My question here is simple: what biaxial strain in the (0001) plane brings the band gap of Mo2TeSe3 (P3m1) to 0.476 eV, give or take 0.030 eV? To find out, I ran PBE+D2 calculations in ABINIT. Before these calculations, I had relaxed the crystal structures with PBE+D3(BJ). The settings available to me were limited to -2.4, -1.2, 0, +1.2 and +2.4 %.

I started at 0 % and got 0.556 eV. Since the value is too high and one run cannot show the direction, I added a run at +2.4 %. It gives 0.375 eV. By a straight line through the last two points, the target should lie around +1.1 %. At +1.2 %, the nearest setting, the result is 0.531 eV. In the end no setting did the job. +1.2 % and +2.4 % are neighbours in the range, and the target of 0.476 eV lies between their results, but neither lands within the tolerance. The closer of the two is +1.2 %, with 0.531 eV. A straight line between them would reach the target at about +1.6 %.